## Search among crystals that contain selenium for a target maximum zone-centre phonon frequency without LO shift

This search looked among 12 crystals that contain selenium for one with a maximum zone-centre phonon frequency without LO shift of 388.8 cm⁻¹, within 8.0 cm⁻¹, calculating one candidate after another with PBE+D3(BJ) in VASP 6.6.1. Each candidate's mean nearest-neighbour distance, known from previous calculations, is shown in the table below.

| candidate | mean nearest-neighbour distance (Å) |
|---|---|
| GaInTeSe (P-3m1) | 2.638 |
| GeSnSe4 (P-3m1) | 2.659 |
| ZrPtSe4 (P2/m) | 2.583 |
| Hf2SeS3 (P3m1) | 2.557 |
| WSeS (P-3m1) | 2.452 |
| InSe (R3m) | 2.662 |
| Ga4TeSe3 (P3m1) | 2.487 |
| SnSb2Te2Se2 (R3m) | 2.935 |
| In4SeS3 (P1) | 2.579 |
| Mo2SeS3 (P3m1) | 2.421 |
| CuSe (P4/nmm) | 2.425 |
| Nb2SeS3 (P3m1) | 2.486 |

For crystals that contain selenium, a larger mean nearest-neighbour distance had mostly gone with a lower maximum zone-centre phonon frequency without LO shift in earlier results, and this was used to decide which candidate to try.

The search began with Ga4TeSe3, which gave 296.1 cm⁻¹.

Being too low, the result pointed to a smaller mean nearest-neighbour distance. Mo2SeS3 (2.421 Å) was calculated next and gave 461.4 cm⁻¹.

From the last two results, a linear estimate placed the target near a mean nearest-neighbour distance of 2.450 Å. The candidate closest to this, WSeS with 2.452 Å, gave 420.7 cm⁻¹.

Drawing a straight line through the last two results gave a mean nearest-neighbour distance of about 2.476 Å. Nb2SeS3, at 2.486 Å, was closest among those left and gave 388.0 cm⁻¹.

This was the crystal that was sought, and the search stopped after four runs.